Which of the crystals that contain arsenic has the wanted mean nearest-neighbour distance

Among 9 crystals that contain arsenic, one with a mean nearest-neighbour distance of 1.93 Å, within 0.02 Å, is sought. Calculations with PET-OMat-S in UPET 0.3.1 are run one candidate at a time.

For each candidate, the known mean atomic mass is shown in the table.

```
candidate           mean atomic mass (u)
Al3AsP2 (Cc)                        36.3
Ga3AsPN (P2_1)                      54.8
Ga2In3As5 (R3m)                     85.9
B6As3P2N (P3m1)                     30.5
Ga2In2BiAs3 (P3m1)                 100.4
AlGa5As6 (R3)                       68.8
Mn3Co3AsP2 (P-62m)                  53.2
Al3InAsP3 (Pmm2)                    45.5
Al4In2As5P (P3m1)                   61.9
```

Earlier results for crystals that contain arsenic show a trend. Those with a higher mean atomic mass mostly have a larger mean nearest-neighbour distance. We use this to guide the choice.

For Al4In2As5P, the first candidate, the calculated mean nearest-neighbour distance is 2.68 Å.

The result is above the target. The next choice is Al3AsP2, with a lower mean atomic mass of 36.3 u. It gives 2.40 Å.

Since the value is too high, we move to a lower mean atomic mass. The candidate is B6As3P2N (30.5 u), which gives 1.92 Å.

The value fits the target within the tolerance. The search ends after three runs.